# CaO (rock salt): biaxial strain in the (111) plane required for a given volume per atom

Problem: at which biaxial strain in the (111) plane does the volume per atom of CaO (rock salt) reach 13.47 Å³, within 0.03 Å³? Calculations with r2SCAN+D3(BJ)-ATM in the unnamed plane-wave code answer this. Runs can be carried out at -1.6, -0.8, 0, +0.8 and +1.6 % and at no other setting.

The search begins at 0 %, where the value is 13.64 Å³. The last result is too high, and stretching a crystal usually gives it more volume. Accordingly, −0.8 % is tried next. It yields 13.49 Å³. The result lies within the tolerance, and the search stops here, after two runs.